**Matching a given longitudinal speed of sound among crystals of space group I4/mmm**

The longitudinal speed of sound of 13 crystals of space group I4/mmm is calculated one candidate at a time, with PET-OMat-S in UPET 0.3.1, until one comes within 0.20 km/s of 5.15 km/s. The table below lists each candidate together with its mean atomic mass, which is already known.

```
candidate    mean atomic mass (u)
MnNi2                       57.44
Rb5Cd2As3                   87.69
Sc2GaN3                     33.61
InCo2Ni                     72.84
Mn2NiPd                     68.75
ZnPb2Te2Se                 135.66
Fe12CoNiPt2                 73.62
AgPdSn                     111.00
Mn2Al                       45.62
MnNi2Cu2                    59.88
Ba2Ca3As2O2                 64.08
YGa2Pt2                    123.70
GdHf2Ge2                   131.90
```

Previous results for crystals of space group I4/mmm show mean atomic mass and longitudinal speed of sound varying in opposite directions in most cases, those with a higher mean atomic mass having a lower longitudinal speed of sound. This was used to direct the search.

The search begins with Ba2Ca3As2O2, which gives 4.32 km/s. The value falls short of the target. The next candidate therefore has a lower mean atomic mass: Mn2Al, at 45.62 u, which gives 7.57 km/s. The straight line through the two latest results indicates a mean atomic mass of about 59.37 u. Among those left, MnNi2Cu2, at 59.88 u, is nearest. It yields 4.93 km/s. A straight line through the last two results puts the target at a mean atomic mass of about 58.69 u. Of the remaining candidates, MnNi2 comes nearest, with 57.44 u, and gives 5.11 km/s. This crystal is therefore the one sought.